# Screening point defects in crystals that contain selenium for a target change in volume per atom

Calculations with PBE in VASP were run on one candidate at a time to find which of 13 point defects in crystals that contain selenium had a change in volume per atom of -4.2 %, within 0.2 %.

Values of distance to the site's neighbours for each candidate, taken from earlier calculations, were as follows.

```
candidate    crystal structure                                                                defect  mean distance to neighbours (Å)
SbAsTe2Se                   C2                                            Br-doped, cell of 30 atoms                           3.2606
Zr2FeRuSe2                 R3m                                                                25% As                           2.7979
Sn2SeS3                   R-3m                                            Te-doped, cell of 24 atoms                           2.9103
Cd4TeSe3                  P3m1   P-doped, +2.4% biaxial strain in the (0001) plane, cell of 32 atoms                           2.5645
Na2ZnSe2                  Ibam                                                               12.5% N                           1.9918
Cu2HgSiSe4                 I-4                                            Ga-doped, cell of 32 atoms                           2.4613
Mg2Se3C2O3                  C2                                             N-doped, cell of 30 atoms                           1.2533
Pd3PtTe4Se4               P3m1                                            Cl-doped, cell of 36 atoms                           2.7172
CdHgSeS                    R3m                                                              14.3% As                           2.6069
Cd5Te3Se2                  R3m                                                               16.7% P                           2.5533
YHSe                     P-6m2  Zr-doped, +0.5% biaxial strain in the (0001) plane, cell of 24 atoms                           2.0663
CdSe                  wurtzite                                                                 25% I                           3.1229
Cu2SeO                   P-4m2                      12.5% H, −1.6% biaxial strain in the (001) plane                           1.7902
```

For point defects in crystals that contain selenium, earlier results indicated that change in volume per atom mostly rose with distance to the site's neighbours, with a larger distance to the site's neighbours giving a larger change in volume per atom. Candidates were chosen accordingly.

The first candidate was P-doped Cd4TeSe3, with a change in volume per atom of -0.2 %. To bring the value down toward the target, Na2ZnSe2 with 12.5% N was taken next for its smaller distance to the site's neighbours of 1.9918 Å. The result was -4.3 %. This crystal was within the tolerance of the target, and the search ended after two runs.